# Finding the strain along [111] under uniaxial stress that gives K2SeBr6 (Fm-3m) a chosen band gap

We look for the strain along [111] under uniaxial stress at which K2SeBr6 (Fm-3m) has a band gap of 2.995 eV. A result within 0.005 eV of this counts as a match. All runs use GLLB-SC in GPAW 26.7.0. The atomic positions and cell shapes come from an earlier relaxation with r2SCAN. Before we look for an answer, keep in mind that calculations can only be run at a fixed set of settings, namely -2, -1, 0, +1 and +2 %.

The search starts at 0 %, where the result is 2.978 eV. The value is below the target. With only one result, we do not yet know which direction raises it, so we try +2 % next and get 3.014 eV.

The last two runs define a straight line, and that line reaches the target near +0.9 %. The closest setting on offer is +1 %. It gives 2.994 eV. We have reached 2.995 eV within the tolerance, and the search ends here.